Goal: a lattice parameter a of 4.12 Å (tolerance 0.01 Å) for Sn3PbS4 (R-3m), by adjusting the pressure. Method: PBE in Quantum ESPRESSO. I can only run calculations at the following settings: 0, 1.5, 3, 4.5 and 6 GPa.

At 0 GPa, the first result was 4.16 Å. So far the result is too high. It is known that pressure usually shortens the lattice parameters. On that basis I continued with 1.5 GPa, which gave 4.13 Å. The result lies within the tolerance of the target, so no further runs are needed.